LaLuMgO4 (I4mm): matching a target mean nearest-neighbour distance by adjusting the pressure

This search asks which pressure gives LaLuMgO4 (I4mm) a mean nearest-neighbour distance of 2.043 Å, within 0.001 Å. The calculations are done with MACE-MPA-0 in MACE. Runs can be done at 0, 1.5, 3, 4.5 and 6 GPa, but not at any setting in between or beyond.

At 0 GPa, the first result is 2.050 Å. The current result is too high. Given that pressure usually brings the atoms closer together, the setting 1.5 GPa is the sensible next step, and it yields 2.046 Å. Drawing a straight line through the last two points puts the target near 2.6 GPa, so we run at 3 GPa, the closest setting available, and get 2.043 Å. This lies within the tolerance, and we stop here after three runs.

For reference, here are all the runs in the order they were carried out.

```
pressure (GPa)  mean nearest-neighbour distance (Å)
0                                             2.050
1.5                                           2.046
3                                             2.043
```